The question here is at which pressure the density of CaZrO3 (cubic perovskite) reaches 4.317 g/cm³, within 0.007 g/cm³. Calculations with r2SCAN in the unnamed plane-wave code are used to answer it. Calculations are available only at the following settings: 0, 1.5, 3 and 6 GPa.

The search opens with a run at 0 GPa, which gives 4.283 g/cm³. The value so far is too low. Since pressure raises the density, the next setting to try is 1.5 GPa, which gives 4.320 g/cm³. The result lies within the tolerance of the target value, so no further runs are needed. If exactly 4.317 g/cm³ is wanted, interpolation between the runs suggests about 1.38 GPa.